A crystal with a surface energy of 1.1 J/m², within a tolerance of 0.1 J/m², is sought among 11 films with (101) faces that contain copper. Calculations are performed one crystal at a time, with PET-OMat-S in UPET.

Earlier calculations provide the mean nearest-neighbour distance for every candidate, as shown below.

| candidate | crystal structure | film | mean nearest-neighbour distance (Å) |
|---|---|---|---|
| TiCu(101) | P4/nmm | 8.3 Å | 2.57 |
| La2InCu2(101) | P4/mbm | 5.3 Å | 2.74 |
| Th2Cu(101) | I4/mcm | 8.9 Å | 2.89 |
| CoCuSn4(101) | P4/mmm | 3.6 Å | 2.66 |
| SrCu2S2(101) | I4/mmm | 10.7 Å | 2.46 |
| CuO(101) | P4_2/mmc | 5.0 Å | 1.86 |
| LiCuS(101) | P4_2/mmc | 12.7 Å | 2.32 |
| Al5FeCu4(101) | P4/mmm | 8.6 Å | 2.51 |
| Sc3AlCu2(101) | P4/mmm | 12.3 Å | 2.75 |
| Cu2SiO4(101) | I-42m | 3.9 Å | 1.70 |
| Al2Cu(101) | I4/mcm | 3.8 Å | 2.48 |

Among films with (101) faces that contain copper, a larger mean nearest-neighbour distance has mostly been found together with a higher surface energy in earlier results, and the search is guided accordingly.

The search begins with LiCuS(101), giving 0.3 J/m². Being below the target, the result points to a larger mean nearest-neighbour distance. For Th2Cu(101) (mean nearest-neighbour distance 2.89 Å), the calculation gave 1.1 J/m². This is within the tolerance of the target, so this crystal is the one sought, and the search was ended after two runs.